Among 13 crystals of space group P-43m, one with a volume per atom of 27.3 Å³ is sought. The tolerance is 1.0 Å³. Candidates are calculated one after the other with PBE in VASP.

For all candidates, the mean atomic mass is known in advance. The values follow.

\begin{tabular}{lr}
\hline
candidate & mean atomic mass (u) \\
\hline
Mo3P4 & 58.82 \\
Mg4CdS3 & 38.23 \\
ScH5 & 8.33 \\
AlH5 & 5.34 \\
PdTe5 & 124.07 \\
H4BrN & 16.32 \\
Al3BSb4 & 72.35 \\
Ti3As4 & 63.33 \\
Cs4In & 129.29 \\
AlGa3Sb4 & 90.40 \\
RuB4 & 28.86 \\
B4N3 & 12.18 \\
W3N4 & 86.79 \\
\hline
\end{tabular}

Earlier results cover crystals of space group P-43m. In them, a larger volume per atom usually accompanies a higher mean atomic mass. That trend guides which candidate comes next.

B4N3 is calculated first. Its volume per atom is 6.7 Å³.

The result is too low. Next comes Mg4CdS3, with a higher mean atomic mass of 38.23 u. Its value is 25.8 Å³.

That is too low. The next candidate has a higher mean atomic mass. It is Ti3As4, with a mean atomic mass of 63.33 u. It gives 25.2 Å³.

Against the rule of thumb, Ti3As4 moved the value away from the target. The mean atomic mass does not settle everything. The search carries on. A higher mean atomic mass should raise the result, so Al3BSb4 (72.35 u) follows and gives 27.0 Å³.

That is the crystal looked for. No further candidates are needed.